Finding the biaxial strain in the (001) plane at which KSrZrNbO6 (P4/nmm) reaches a target density

At which biaxial strain in the (001) plane does the density of KSrZrNbO6 (P4/nmm) come to 4.92 g/cm³, within 0.01 g/cm³? This was determined from PET-MAD-S 1.6 calculations in UPET. Only the settings 0, +0.75, +1.5 and +2.25 % are accessible in the present set of runs.

Starting from 0 %, we obtain 4.97 g/cm³.

At this stage the result was too high. It is known that stretching a crystal usually lowers its density, so +0.75 % was chosen next, giving 4.92 g/cm³. No further settings were tried, as this value falls within the tolerance. The search thus required two runs.